### The biaxial strain in the (111) plane at which CeO2 (fluorite) reaches a given electronic permittivity

To find the biaxial strain in the (111) plane at which CeO2 (fluorite) has an electronic permittivity of 7.711 (within 0.007), calculations were run with PBEsol using VASP. Calculations exist at -2, -1, 0, +1 and +2 %. Settings in between were not run.

The first run, at 0 %, gives 7.821.

This is too high. With one run it is not yet clear which way to go, so a second run is made at +2 %. It gives 7.849.

That moved away from the target. The search therefore turns to -1 %, on the other side, which gives 7.775.

The last step went the right way but not far enough, so the next run is at -2 %, further on. It gives 7.712.

This is within the tolerance, and the search ends after four runs.